At which share of Se replaced by Pd does the lattice parameter a of InSe (R3m) come to 4.045 Å, within 0.002 Å? Calculations with rev-vdW-DF2 in CP2K answer this. Calculations can be carried out for 0, 7.14, 12.5 and 25 % only, and at no other setting.

At 0 %, the first result is 4.080 Å.

First run at an extreme setting: value too high. Remaining settings are all on one side. Next run: 12.5 %, result 4.046 Å. The result meets the target of 4.045 Å within tolerance. The search ends after two runs.